Among 13 crystals of space group Im-3m, a crystal with a longitudinal speed of sound of 3.952 km/s, within 0.200 km/s, is sought. Each candidate is calculated in turn with PBE using VASP 6.6.1.

The volume per atom of each candidate is known from earlier calculations and is listed below.

```
candidate,volume per atom (Å³)
Al4RhRu3,13.52
Al4RhIr3,13.67
MgSc3Ag4,19.98
Al3Ru4Ge,13.55
AgSe3,21.64
Mg3ScAg4,19.17
Cs4I3Br,49.01
CsK3Br4,35.84
AlRu4Ge3,13.79
Cs4IBr3,44.77
Sc4Al3Ru,18.61
Cs3KBr4,40.43
Ta7Nb,18.28
```

Earlier results for crystals of space group Im-3m show that a larger volume per atom mostly comes with a lower longitudinal speed of sound. This trend guides the choice of candidates.

The search starts with AlRu4Ge3, which gives 5.696 km/s.

With the result too high, the search turns to a larger volume per atom. AgSe3, with 21.64 Å³, gives 4.054 km/s.

This lies inside the tolerance, which identifies this crystal as the one sought.